We seek, among 9 crystals of space group Cm that contain oxygen, one with a Young's modulus of 185.61 GPa (tolerance 6.00 GPa). Candidates are calculated one by one with PET-MAD-S 1.6 in UPET.

For reference, earlier calculations provide the volume per atom of every candidate:

```
candidate   volume per atom (Å³)
Ta2NbWO6                   11.30
Ti2WMoO8                   12.21
HfMoO5                     14.36
TaWO3                      11.14
MgZnO2                     11.79
TaNbO3                     11.49
Ti2RuWO8                   12.13
TaNbW2S5O3                 15.97
Al2WSnO8                   11.82
```

Earlier results suggest that, for crystals of space group Cm that contain oxygen, a larger volume per atom usually comes with a lower Young's modulus, so we choose accordingly. First, Ta2NbWO6: 275.95 GPa. The value is too high. Moving to a larger volume per atom, HfMoO5 (14.36 Å³) gives 104.20 GPa. Below target, so the next candidate has a smaller volume per atom. This is Ti2WMoO8, at 12.21 Å³, giving 176.71 GPa. Linearly, the target corresponds to a volume per atom of about 11.95 Å³. Among the remaining crystals, Al2WSnO8, with 11.82 Å³, is nearest. It gives 188.32 GPa. We have found the crystal matching 185.61 GPa, after four runs.